Finding the biaxial strain in the (001) plane that gives ZnAgPt2 (P4/mmm) the wanted density

At which biaxial strain in the (001) plane does the density of ZnAgPt2 (P4/mmm) come to 15.226 g/cm³, within 0.010 g/cm³? Calculations with PBE in SIESTA answer this. For this exercise, the available settings are limited to -3, -2, -1 and 0 %.

The first run, at 0 %, gives 14.951 g/cm³. So far the result is too low, and it is known that stretching a crystal usually lowers its density. The search therefore continues with -1 % and obtains 15.054 g/cm³. Next, a linear estimate from the last two runs gives about -2.7 %, so the run is made at -3 %. It gives 15.232 g/cm³. With this, the result is within the tolerance and we stop after three runs.